Films that contain silver: finding a match for a target electron affinity

Out of 14 films that contain silver, which one has an electron affinity of 2.4 eV, within 0.1 eV? We calculate electron affinity one candidate at a time with r2SCAN in VASP 6.6.1.

Earlier calculations give us the mean nearest-neighbour distance for each candidate, listed here:

```
candidate,crystal structure,film,mean nearest-neighbour distance (Å)
SrAgAs(11-20),P6_3/mmc,8.9 Å,2.7540
Ag4WO4(001),I4/mmm,9.7 Å,2.1108
Ag2SO4(010),Fddd,5.7 Å,1.7288
Ag2S(010),Cmcm,13.9 Å,2.4220
AgCl(001),rock salt,13.6 Å,2.7478
CuAgS(010),Cmcm,10.1 Å,2.2673
AgBr(001),rock salt,14.2 Å,2.8565
InAgS2(110),I-42d,6.3 Å,2.4322
LuAgSe2(001),P2_12_12_1,6.7 Å,2.5570
InAgSe2(110),I-42d,4.3 Å,2.5412
BaAgAs(11-20),P6_3/mmc,4.6 Å,2.7781
GaAgO2(11-20),R-3m,9.0 Å,1.9614
CsAgCl2(001),Cmcm,8.3 Å,2.7912
Ag2Te(001),P2_1/c,11.4 Å,2.7894
```

So to pick the next candidate, we lean on what earlier results show for films that contain silver: those with a larger mean nearest-neighbour distance mostly have a smaller electron affinity. Starting with Ag2SO4(010), the result is 4.7 eV. The value being too high, the search turns to CsAgCl2(001), which has a larger mean nearest-neighbour distance (2.7912 Å). Its calculated value is 2.3 eV. This crystal fits, and the search ends after two runs.